# Finding the biaxial strain in the (0001) plane that gives Ir (hcp) a set density

The task was to find the biaxial strain in the (0001) plane that brought the density of Ir (hcp) to 23.6 g/cm³, within 0.1 g/cm³. Calculations were done with LDA in ABINIT. The search was limited to the settings for which runs were possible, namely -2, -1, 0, +1 and +2 %.

We started at 0 %, which gave 23.0 g/cm³. The result so far was too low. It is known that stretching a crystal usually lowers its density, so −2 % was chosen next and gave 23.6 g/cm³. This was within the tolerance, and the search ended after two runs.